### Screening crystals that contain nitrogen for a chosen effective hole mass

In this example we search 10 crystals that contain nitrogen for an effective hole mass of 0.53 mₑ, allowing 0.03 mₑ, and we calculate the effective hole mass of one candidate at a time with LDA in GPAW 26.7.0. All crystal structures had first been relaxed with r2SCAN, and the calculations were then carried out on those structures. Before starting, we list the minimum direct gap of each candidate, which is known from earlier calculations.

| candidate | minimum direct gap (eV) |
|---|---|
| InAlN2 (Pca2_1) | 1.6 |
| ZrBN2Cl (I-4m2) | 2.7 |
| Si5GeN8 (Cc) | 4.3 |
| GaAlN2 (Pca2_1) | 3.1 |
| RbTaN2 (R-3m) | 1.6 |
| Sc3Ga2InN6 (C2) | 1.7 |
| AlGa5N6 (R3) | 2.4 |
| Al5GaN6 (P31m) | 3.9 |
| Sc3Al2InN6 (C2) | 1.6 |
| AlB2PN2 (I-4m2) | 1.3 |

Since earlier results for crystals that contain nitrogen mostly pair a larger minimum direct gap with a larger effective hole mass, we can use the minimum direct gap to steer the search among these candidates.

The search opens with Al5GaN6, whose calculated effective hole mass is 0.69 mₑ. This is too high, so a crystal with a smaller minimum direct gap is chosen next: GaAlN2, with a minimum direct gap of 3.1 eV. It gives 0.63 mₑ. If we draw a straight line through the last two results, the target falls at a minimum direct gap of roughly 1.8 eV. The closest remaining candidate is Sc3Ga2InN6, at 1.7 eV, which yields 0.50 mₑ. That falls within the tolerance, so the search ends here with this crystal after three runs.